Finding the biaxial strain in the (100) plane that gives WMoN2 (Pmc2_1) a target strain normal to the plane

At which biaxial strain in the (100) plane does the strain normal to the plane of WMoN2 (Pmc2_1) come to -1.2 %, within 0.3 %? We answer this with calculations using SevenNet-l3i5 in SevenNet. The setup permits runs at -3, -1.5, +1.5 and +3 %. No intermediate or further settings enter the calculation.

We begin with a run at +3 %. It gives -2.4 %. The current value is too low. Since a crystal that is stretched in a plane usually gets thinner across it, the search moves to +1.5 %, which gives -1.3 %. This lies within the tolerance, and the search ends after two runs.